At which biaxial strain in the (010) plane does the mean nearest-neighbour distance of Al5InAs4P2 (Pmm2) reach 2.4093 Å, within 0.0030 Å? Calculations with PBEsol in GPAW answer this. We are restricted to runs at -2.4, -1.2, 0, +1.2 and +2.4 %.

A first run is made at 0 %, and it gives 2.4379 Å.

It is known that stretching a crystal usually moves its atoms apart. Since the value so far is too high, this points the search toward −2.4 %, and that setting gives 2.4074 Å.

This is within the tolerance of the target, so the search ends here.

Interpolated between the runs, the value would equal 2.4093 Å at about −2.25 %.